Using PBE in VASP, we look for the shear strain between [001] and [110] at which Mg3ZnO4 (Pm-3m) has a minimum direct gap of 3.18 eV, give or take 0.01 eV. The workflow supports runs at 0, +1.2, +2.4 and +3.6 % and at no other settings.

The starting point is +3.6 %, with a result of 3.04 eV. A first run at the outermost setting gave a value that was too low. The only way to go from there is toward the other end, so we tried +2.4 % next and got 3.09 eV. Drawing a straight line through the last two results puts the target at about +0.2 %. We run at 0 %, the closest setting available, and get 3.18 eV. That is inside the tolerance for a target of 3.18 eV, so we stop after three runs.